Which of 13 crystals of 5 elements has a band gap of 2.380 eV, within 0.100 eV? Candidates are calculated one at a time with PBE using CP2K. Before these calculations, all structures had been relaxed with PBEsol. For every candidate, the mean atomic mass is already available. The list follows.

| candidate | mean atomic mass (u) |
|---|---|
| Cs4NaLiSb2Cl12 (I4/mmm) | 62 |
| KLaHfTiO6 (F-43m) | 50 |
| HfTi2Co3SiGe2 (Pm) | 69 |
| CaHfSnPbO6 (F-43m) | 64 |
| Ba2SrCaTi4O12 (I4/mmm) | 39 |
| BaCaZrNbO6 (F-43m) | 46 |
| Y2Al3GaIn2O12 (R3) | 38 |
| MgGa2In2CdO8 (Pm) | 45 |
| Sc2Al4GaInO12 (P1) | 29 |
| Al2GaSbAs2N2 (P3m1) | 53 |
| LiScNbBiO6 (Pm) | 45 |
| Li4Hf2SiGeO10 (P-4m2) | 36 |
| SrLi2TaNbO7 (P4/mmm) | 41 |

Candidates are chosen with one trend in mind. In earlier results for crystals of 5 elements, those with a higher mean atomic mass mostly show a smaller band gap.

For LiScNbBiO6, the first candidate, the band gap is 2.947 eV. The result is above the target. The next candidate should have a higher mean atomic mass. That is KLaHfTiO6, at 50 u, which gives 2.319 eV. This crystal reaches 2.380 eV within the tolerance. The search stops here.